Tuning the density of HgTe (zinc blende) by pressure

Which pressure gives HgTe (zinc blende) a density of 8.328 g/cm³, within 0.030 g/cm³? This is determined with SCAN in GPAW 26.7.0. Runs are possible only at the following settings: 0, 1, 2 and 4 GPa.

First run at 4 GPa: 8.652 g/cm³. The current value is too high. It is known that pressure raises the density. The next setting is therefore 2 GPa, giving 8.348 g/cm³. That is close enough to the target, so the search stops here.